Calculations with PBE in VASP 6.6.1 were used to find the strain along [111] under uniaxial stress at which NaLiS (half-Heusler) attains a minimum optical phonon frequency of 216 cm⁻¹, within 1 cm⁻¹. The settings available for the runs are limited to 0, +0.8, +1.6 and +2.4 %.

At 0 %, the first calculation yielded 231 cm⁻¹.

Since the first run, at the outermost setting, gave too high a value, only one direction was left open. Accordingly, +1.6 % was examined next, and 215 cm⁻¹ was obtained. This result is within the tolerance, so the search was concluded.